**Screening crystals that contain boron for longitudinal speed of sound**

This section identifies which of 16 crystals that contain boron has a longitudinal speed of sound of 11.151 km/s, within 0.300 km/s. The longitudinal speed of sound is calculated for one candidate at a time with PET-OMAD-S+D3(BJ) in UPET. Each candidate's mean nearest-neighbour distance has been determined in earlier calculations. The values are as follows.

\begin{tabular}{lrr}
\hline
candidate & structure & mean nearest-neighbour distance (Å) \\
\hline
GaAg2BTeSe3 & P1 & 2.254 \\
B4AsN3 & P-43m & 1.681 \\
Al2In4B2Sb3As5 & C2 & 2.347 \\
Al2BSb2As & I-4m2 & 2.378 \\
GaInBN3 & Cm & 1.733 \\
B2AsN & P-4m2 & 1.763 \\
GaAg2BTe4 & I-4 & 2.424 \\
BAs & zinc blende & 2.052 \\
B4As3N & P-43m & 1.819 \\
Al3GaB2N6 & Cm & 1.701 \\
AlInBN3 & Cm & 1.726 \\
Al2BSbAs2 & I-4m2 & 2.330 \\
Al2In4B2Sb3As5 & P1 & 2.345 \\
In2BN3 & Cmc2\_1 & 1.769 \\
AlBAsN & R3m & 1.777 \\
AlB2Sb3 & C222\_1 & 2.321 \\
\hline
\end{tabular}

For crystals that contain boron, previous results show a lower longitudinal speed of sound in most cases where the mean nearest-neighbour distance is larger. This relation directs the search.

The first candidate is B4As3N, with a longitudinal speed of sound of 8.288 km/s.

The value lies below the target. The search therefore moves to B4AsN3, with a smaller mean nearest-neighbour distance of 1.681 Å, and obtains 11.292 km/s.

The result matches the target of 11.151 km/s within the tolerance, so this is the crystal that was looked for.